Our target is a work function of 5.236 eV, within 0.070 eV, among 11 films with (0001) faces. Candidates are calculated one at a time with PBE in Quantum ESPRESSO.

For reference, the table below lists the mean nearest-neighbour distance of each candidate, taken from earlier calculations.

```
candidate     crystal structure                              film  mean nearest-neighbour distance (Å)
GeSnCl(0001)                  –  7 Å, H-capped, Cl at the surface                                2.400
Zn(0001)                    hcp                             9.9 Å                                2.625
NbAlC2(0001)                  –            9 Å, Al at the surface                                2.126
WSn2(0001)               P6_222                            15.0 Å                                2.815
WPb2(0001)               P6_222                            10.1 Å                                2.892
TaNbC2(0001)                  –            9 Å, Ta at the surface                                2.100
MnNiO3(0001)                R-3                             4.6 Å                                1.851
GaInP2(0001)                  –           13 Å, In at the surface                                2.347
Mg3Au(0001)            P6_3/mmc                            17.2 Å                                2.767
Pb(0001)                      –           15 Å, Pb at the surface                                3.480
Li5Sn2(0001)               R-3m                            19.8 Å                                2.831
```

For films with (0001) faces, earlier results indicate that the work function is mostly smaller where the mean nearest-neighbour distance is larger. We rely on this when choosing candidates.

The first candidate is WPb2(0001), with a work function of 4.155 eV. The value lies below the target, so we move to GaInP2(0001), whose smaller mean nearest-neighbour distance of 2.347 Å should help. It gives 4.798 eV. From a linear estimate based on the last two results, the target corresponds to a mean nearest-neighbour distance near 1.976 Å. The closest remaining candidate is TaNbC2(0001) (2.100 Å), which yields 3.647 eV. Contrary to the rule of thumb, TaNbC2(0001) takes us further from the target. The mean nearest-neighbour distance evidently does not decide everything, and the search goes on. To bring the result up, we pick a crystal with a smaller mean nearest-neighbour distance, namely MnNiO3(0001) (1.851 Å), and obtain 5.194 eV. That result lies within the tolerance, which makes this crystal the one sought. The search took four runs in total.